Question: at which strain along [010] under uniaxial stress does the volume per atom of LiZnSb (P6_3mc) reach 19.504 Å³, within 0.020 Å³? We answer it with calculations using LDA in SIESTA. The available settings are -2.4, -1.2, 0, +1.2 and +2.4 %. There are no runs at any other setting.

The first run is at 0 % and gives 19.403 Å³. We know that stretching a crystal usually gives it more volume. With the current value too low, that points to +1.2 %, and the run there gives 19.504 Å³. That meets the target of 19.504 Å³ within the tolerance, which ends the search.